Using PET-OMat-S in UPET 0.3.1, we search for the pressure at which the volume per atom of ScAuGe (P6_3mc) lies within 0.08 Å³ of 18.21 Å³. We are restricted to the settings 0, 2.5, 5 and 10 GPa, and no other runs can be performed.

We begin at 0 GPa and obtain 19.01 Å³. At this stage the value is too high. It is known that pressure lowers the volume per atom, and so the setting 2.5 GPa should bring the value closer to the target. The run gives 18.57 Å³. The straight line through the two latest runs meets the target at about 4.5 GPa. Taking the nearest available setting, 5 GPa, we find 18.17 Å³. This falls within the tolerance, and with it the search ends after three runs in all.